Searching crystals that contain copper for a chosen longitudinal speed of sound

The task: find, among 8 crystals that contain copper, a crystal whose longitudinal speed of sound equals 3.67 km/s to within 0.07 km/s. PET-OMat-S calculations in UPET handle one candidate at a time.

We start from the volume per atom of the candidates, which earlier calculations provide and the following table shows.

| candidate | structure | volume per atom (Å³) |
|---|---|---|
| NiCuSbAs | P3m1 | 17.10 |
| In3Cu3AgSn | Pmm2 | 19.31 |
| NiCu3 | Cu3Au type | 11.48 |
| CoCuPdSn | Pmm2 | 14.73 |
| In3Ni2Cu | Cmmm | 17.96 |
| AlCuRh | P3m1 | 13.73 |
| Cu3PS3 | R3c | 17.71 |
| AlNi2Cu | Pmm2 | 11.67 |

We let earlier results guide the choice: for crystals that contain copper, the longitudinal speed of sound is mostly lower where the volume per atom is larger. A first calculation for AlNi2Cu yields 5.78 km/s. We need a larger volume per atom and take In3Ni2Cu, with 17.96 Å³. It returns 4.25 km/s. A linear estimate from the last two results suggests a volume per atom of roughly 20.34 Å³. The closest remaining candidate is In3Cu3AgSn (19.31 Å³), which yields 3.32 km/s. We now compare the remaining candidates with the range that the search rule and the results define: a volume per atom between 17.96 Å³ and 19.31 Å³. None of them lies inside it, and the search closes here. The nearest value so far is 3.32 km/s, for In3Cu3AgSn.